An electron affinity of 4.2 eV, within 0.1 eV, is sought among 10 films that contain zinc. For this purpose, the candidates are calculated individually with the unnamed plane-wave code at the PBE level. Values of band gap from earlier calculations are given below for all candidates.

| candidate | crystal structure | film | band gap (eV) |
|---|---|---|---|
| ZnS(10-10) | P6_3mc | 4.4 Å | 0.747 |
| ZnTe(110) | zinc blende | 6.6 Å | 1.698 |
| MgZnSe2(11-20) | P3m1 | 6.2 Å | 2.455 |
| Zn2Hg2TeSe2S(11-20) | R3m | 4.3 Å | 1.668 |
| ZnHg2TeS2(100) | Imm2 | 4.3 Å | 1.609 |
| Mg3ZnO4(11-20) | R-3m | 6.0 Å | 1.440 |
| MgZn3CdCuO6(10-10) | – | 10 Å, Cu at the surface | 0.405 |
| ZnHgO2(11-20) | P3m1 | 6.8 Å | 1.188 |
| Mg2ZnCdO4(010) | Amm2 | 16.0 Å | 0.984 |
| ZnBe3TeSe2S(010) | Cm | 3.8 Å | 1.783 |

Earlier results for films that contain zinc show that those with a larger band gap mostly have a smaller electron affinity. This was used to guide the choice of candidates.

The first candidate is ZnHg2TeS2(100), for which an electron affinity of 3.9 eV is obtained. A crystal with a smaller band gap is required because the result lies below the target. Mg3ZnO4(11-20), with a band gap of 1.440 eV, is calculated next and gives 3.4 eV. Contrary to the expected trend, the value for Mg3ZnO4(11-20) lies further from the target. This shows that the band gap is not the only relevant factor, and further candidates are calculated. As the value falls short of the target, a candidate with a smaller band gap is chosen, namely ZnS(10-10) (0.747 eV), which yields 4.2 eV. As this value lies within the tolerance of the target, the search among the crystals was concluded with this candidate.